# Band gap as a selection criterion within crystals that contain zinc

This section describes a search among 13 crystals that contain zinc for a band gap of 3.585 eV, within a tolerance of 0.200 eV. Each candidate was calculated in turn with LAK as implemented in VASP. All structures were taken from an earlier relaxation with r2SCAN. For all candidates, the mean atomic mass is already known. The values are given in the following table.

| candidate | structure | mean atomic mass (u) |
|---|---|---|
| Zn2Cd3HgSe6 | Cm | 95.20 |
| Na2ZnSiO4 | C222_1 | 25.43 |
| MgZn4S5 | R3m | 44.61 |
| Zn5CdTe6 | P31m | 100.41 |
| Mg7Zn | P-6m2 | 29.44 |
| ZnAu2GeTe4 | I-4 | 130.29 |
| MgZnO2 | R-3m | 30.42 |
| Cu2ZnSnS4 | Ama2 | 54.93 |
| ZnBi2 | I4/mmm | 161.11 |
| Sc3Zn2AlO8 | R-3m | 30.04 |
| Zn4Te3Se | P-4m2 | 90.41 |
| ZnSn2Pb3S6 | P4mm | 93.06 |
| ZnCl2 | Pna2_1 | 45.43 |

In earlier results for crystals that contain zinc, the mean atomic mass and the band gap mostly move in opposite directions, so that a higher mean atomic mass goes with a smaller band gap. We use this to pick candidates.

The search begins with Na2ZnSiO4. Its band gap is 3.837 eV. This is above the target, so we turned to MgZnO2, whose mean atomic mass of 30.42 u is higher. Its result is 3.636 eV. The search is complete: this is the crystal being looked for.